**Which biaxial strain in the (100) plane gives AlIn2N3 (Cmc2_1) the band gap we want**

For AlIn2N3 (Cmc2_1), I look for the biaxial strain in the (100) plane at which the band gap comes to 1.130 eV, within 0.004 eV, using revPBE+D3(BJ) in SIESTA. The available runs cover -2.4, -1.6, -0.8 and 0 %, with nothing in between.

I start at 0 % and get 1.098 eV. A value below the target came from the very first run, which used an extreme setting. Only the settings on the opposite side are left, and -1.6 % is tried next, giving 1.155 eV. A straight line through the last two results points to about -0.90 %. I run -0.8 %, the closest setting available, and it gives 1.128 eV. This lies within the tolerance, so I stop the search.

Here are all of those runs in one table, in the order I made them.

```
strain (%),band gap (eV)
0,1.098
-1.6,1.155
-0.8,1.128
```